This search looks for the pressure giving AlBiS3 (R3c) a lattice parameter a of 6.608 Å, with a tolerance of 0.002 Å. Each run is a PBEsol calculation in the unnamed code. The set-up allows 0, 0.5, 1 and 1.5 GPa only, so any answer has to come from one of these.

At 0 GPa the calculation returns 6.620 Å. Because pressure usually shortens the lattice parameters, and the current value is too high, 1 GPa is the setting to try next. It gives 6.597 Å. The last two runs, joined by a straight line, point to roughly 0.52 GPa. Running at 0.5 GPa, the nearest available, gives 6.608 Å. This meets the target of 6.608 Å to within the tolerance, and the search ends.